# Search over strain along [0001] under uniaxial stress for a target elastic constant C33 of SiGe (P-3m1)

The question addressed is at which strain along [0001] under uniaxial stress the elastic constant C33 of SiGe (P-3m1) reaches 168.8 GPa, within 1.0 GPa. This is answered by PBEsol calculations in Quantum ESPRESSO 7.5. Runs are possible at 0, +1.2, +2.4 and +3.6 % and at no other settings.

A first run was made at 0 %, giving 185.6 GPa.

The first run used an extreme setting and gave too high a value. The search can therefore proceed in one direction only, and +2.4 % is selected next. The result is 168.2 GPa.

The value is accepted, since it falls within the tolerance of the target. The search ends after two runs.